We set out to find which pressure gives SnO2 (rutile) a band gap of 1.18 eV, within 0.05 eV, by calculating with PBEsol in the unnamed code. Any answer has to come from a short list, since runs are available at -2, -1, 0, 2.1, 4.5, 9, 15, 22.5 and 30 GPa and nowhere in between.

The first run, at 0 GPa, gives 0.92 eV.

So far the value is too low, and with a single run there is no telling which direction helps. At -2 GPa, the second run gives 0.81 eV.

A straight line through the last two runs reaches the target at about 4.7 GPa. The nearest available setting is 4.5 GPa, which gives 1.15 eV.

Close enough to the target of 1.18 eV, that result ends the search.